## WO3 (P6/mmm): determination of the share of W replaced by Mo required for a specified lattice parameter a

This memo sets out a search for the share of W replaced by Mo giving WO3 (P6/mmm) a lattice parameter a of 7.495 Å within 0.004 Å, using PET-OMat-S calculations in UPET 0.3.1. Runs are limited to 0, 33.3, 66.7 and 100 %, and no intermediate settings are available.

A first calculation at 33.3 % yields 7.462 Å. That is too low. To establish the direction, a second run at 66.7 % was made, giving 7.441 Å. That moved away from the target, so we went the other way, to 0 %, which gives 7.498 Å. That is close enough to the target, and the search stops at this point.